**Exercise: screening crystals of space group Cmcm for a target Young's modulus**

There are 10 candidates, all of them crystals of space group Cmcm. We want one with a Young's modulus of 84.7 GPa, accurate to 5.0 GPa. The calculations use PET-OMat-S, run in UPET. Before starting, we collect the mean nearest-neighbour distance of each candidate. These results come from earlier calculations and appear in the table below.

| candidate | mean nearest-neighbour distance (Å) |
|---|---|
| Li2FeO4 | 1.76 |
| FeAsO4 | 1.76 |
| Li2Mg | 2.92 |
| Zr3VN | 2.38 |
| Ge | 2.48 |
| CoRh | 2.45 |
| TiHS2 | 2.03 |
| K2AgBi | 3.24 |
| K2LiAs | 2.97 |
| LaSi6 | 2.50 |

We can use a trend found in earlier results for crystals of space group Cmcm. In these crystals, the Young's modulus is mostly lower where the mean nearest-neighbour distance is larger. That guides our choice.

We start with FeAsO4. The calculation gives 129.7 GPa.

The result exceeds the target. The next candidate should have a larger mean nearest-neighbour distance. We take TiHS2, whose mean nearest-neighbour distance is 2.03 Å, and obtain 83.0 GPa.

The result agrees with the target 84.7 GPa within the tolerance. The search ends with this crystal after two runs.